**Screening crystals of space group R-3m that contain carbon by density of states near the Fermi level**

The goal here is to find, among 8 crystals of space group R-3m that contain carbon, one with a density of states near the Fermi level of 0.386 states/eV per atom, within 0.008 states/eV per atom. Candidates were calculated one after another with r2SCAN in VASP 6.6.1. Structures were relaxed with PBEsol first, and the properties were then calculated on those fixed structures with a different method.

The table below gives the mean atomic mass of each candidate, which is known beforehand.

| candidate | mean atomic mass (u) |
|---|---|
| Zr2Hf2PC3 | 75.80 |
| Zr2Hf3C5 | 77.80 |
| Zr5CN4 | 52.42 |
| Ta2VMoC4 | 69.60 |
| Hf2CN | 95.75 |
| CoAuC4 | 50.66 |
| Zr4C3N | 51.87 |
| HfNbC2 | 73.85 |

For crystals of space group R-3m that contain carbon, previous calculations suggest a simple rule: where the mean atomic mass is higher, the density of states near the Fermi level is mostly lower. The next candidate is picked accordingly. First in line is Hf2CN. Its density of states near the Fermi level is 0.207 states/eV per atom. Too low, so we looked for a lower mean atomic mass. The choice is Ta2VMoC4, whose mean atomic mass is 69.60 u, and the result is 0.348 states/eV per atom. That is too low, so a crystal with a lower mean atomic mass comes next: Zr5CN4, with a mean atomic mass of 52.42 u. It gives 0.313 states/eV per atom. With Zr5CN4 the value went the wrong way, contrary to the rule of thumb. Clearly the mean atomic mass does not decide everything, and the search goes on. Since the value is too low, the next candidate should have a lower mean atomic mass. That is CoAuC4, at 50.66 u, and it yields 0.383 states/eV per atom. This crystal meets the target of 0.386 states/eV per atom and is the one we wanted. The search took four runs.